## A target effective hole mass among crystals of four elements

This section describes a search over 11 crystals of four elements. The target is an effective hole mass of 0.33 mₑ, with a tolerance of 0.07 mₑ, and each effective hole mass is computed with PBEsol in GPAW 26.7.0, one candidate at a time. We start from results that are already available. Earlier calculations give the following values of minimum direct gap for the candidates.

```
candidate           minimum direct gap (eV)
Al2InSbP2 (I-4m2)                      0.91
ScAl3In2N6 (P3m1)                      0.75
MgCdHgTe3 (P3m1)                       0.37
Y2ZrHfO7 (Cm)                          4.48
AlGaHgSe4 (I-4)                        1.35
TaNbIn2O8 (P2)                         3.54
Si2GeSn3N8 (C2)                        1.21
SrTiSeO2 (Pmm2)                        1.20
YIn2BiO6 (P-3m1)                       2.22
CdCu2SiTe4 (I-42m)                     0.39
K4TaAlCl12 (R-3m)                      1.27
```

Earlier results suggest a useful rule for crystals of four elements: those with a larger minimum direct gap mostly have a larger effective hole mass. The search followed this rule.

For Al2InSbP2, the first candidate, the calculated effective hole mass is 0.21 mₑ. Since the value is too low, the next choice is Si2GeSn3N8, with a larger minimum direct gap of 1.21 eV. Its result is 1.45 mₑ. The result is above the target. We therefore pick SrTiSeO2, whose minimum direct gap is smaller at 1.20 eV, and obtain 0.33 mₑ. That matches the target of 0.33 mₑ, and the search stops after three runs.